Searching crystals of four elements for a given mean nearest-neighbour distance

Which of 11 crystals of four elements has a mean nearest-neighbour distance of 2.597 Å, within 0.020 Å? The mean nearest-neighbour distance was calculated for one candidate at a time with r2SCAN in VASP 6.6.1. The following table gives the previously known mean atomic mass for every candidate.

| candidate | structure | mean atomic mass (u) |
|---|---|---|
| CdPb3Te2Se2 | R-3m | 143.39 |
| Sc2BeP2S | P-6m2 | 32.16 |
| CdCu2PbTe4 | I-42m | 119.64 |
| Li2MoGeS6 | R-3 | 37.48 |
| W3MoSi7Ge | Cm | 76.39 |
| Ta3Ge2PbC2 | Cmm2 | 114.92 |
| Ga2In2AsN3 | P3m1 | 60.75 |
| Al3InSb3As | Cm | 79.50 |
| Ta3Nb3GaPt | R3 | 135.80 |
| InB4Sb4P | I-4 | 67.61 |
| Ti3SnPb2O9 | P4/mmm | 54.71 |

Within crystals of four elements, the mean atomic mass and the mean nearest-neighbour distance have mostly risen together in earlier results, those with a higher mean atomic mass having a larger mean nearest-neighbour distance. The next candidate is chosen accordingly. A first calculation on CdCu2PbTe4 yields 2.659 Å. The value lies above the target. Al3InSb3As, whose mean atomic mass is lower at 79.50 u, is therefore calculated next and gives 2.600 Å. This crystal meets the target within the tolerance and is the one sought.